In this section I look for the biaxial strain in the (10-10) plane that brings the volume per atom of Zn2GeSnO6 (R3) to 10.310 Å³, within 0.020 Å³, with calculations done in LAMMPS at the rigid-ion Morse level. Only the settings -0.8, 0, +0.8 and +1.6 % were available for the runs.

At 0 %, the first calculation gives 10.214 Å³. Physics gives a clear hint here: stretching a crystal usually gives it more volume. With the value too low, the next setting to try was +1.6 %, and it produced 10.425 Å³. From a linear estimate based on the last two runs, the target should be reached at about +0.73 %. Running at the nearest available setting, +0.8 %, gives 10.318 Å³. This value is sufficiently close to the target, and so no further runs were needed.